# Pressure needed for the target band gap of Si5SnC6 (P3m1)

This report tracks a search for the pressure that brings the band gap of Si5SnC6 (P3m1) to 0.72 eV within 0.01 eV, using PW91 in ABINIT 10.8.3. The crystal structures were relaxed beforehand with PBEsol. Calculations can be run at 0, 1.5, 3, 4.5 and 6 GPa and at no other settings.

The first result, at 6 GPa, is 0.64 eV. Result of the first run: too low, at the end of the range of settings. The search therefore continues on the one remaining side, with 3 GPa, which gives 0.69 eV. The last two runs, joined by a straight line, point to about 1.2 GPa. The nearest setting available is 1.5 GPa, which gives 0.72 eV. This is close enough to the target, and the search ends after three runs.